We determine the pressure for which the lattice parameter a of AgW (CsCl type) equals 3.2112 Å within 0.0020 Å, and we do so by running PBE calculations in VASP 6.6.1. For this question, the available settings are 0, 2, 4 and 8 GPa, and we cannot compute any values in between.

At 2 GPa, our first run yields 3.2063 Å.

So far the result is too low. We know that pressure usually shortens the lattice parameters. This points to 0 GPa, which yields 3.2168 Å. The search ends here without a setting that works. Between 0 GPa and 2 GPa the result crosses 3.2112 Å, but both values fall outside the tolerance. Of the two, 2 GPa comes closest with 3.2063 Å. A straight line between them hits the target at roughly 1.1 GPa.